## Going through crystals of space group F-43m to match a band gap

Which of 9 crystals of space group F-43m has a band gap of 3.366 eV, within 0.060 eV? To find out, we run PBE+D3(BJ) calculations in SIESTA 5.4.2, one candidate per run. The table below lists the mean nearest-neighbour distance of each candidate, known from earlier calculations.

| candidate | mean nearest-neighbour distance (Å) |
|---|---|
| KAgSiF6 | 1.944 |
| ZnIn4HgS8 | 2.507 |
| AlInBi2 | 2.815 |
| AlInAs2 | 2.524 |
| InAlSb2 | 2.725 |
| KAgGeF6 | 2.049 |
| AlInP2 | 2.427 |
| BaNaSrClO6 | 1.994 |
| KAgSnF6 | 2.190 |

So for crystals of space group F-43m, earlier results say the mean nearest-neighbour distance and the band gap mostly move in opposite directions. A larger mean nearest-neighbour distance tends to mean a smaller band gap, and we pick on that basis.

We start with AlInBi2, whose band gap comes out as 0.000 eV. Below the target. Next is BaNaSrClO6, whose mean nearest-neighbour distance is smaller at 1.994 Å, giving 0.710 eV. The result lies below the target. The next candidate therefore has a smaller mean nearest-neighbour distance, namely KAgSiF6 at 1.944 Å, and gives 3.376 eV. This is the crystal that meets 3.366 eV, and we stop.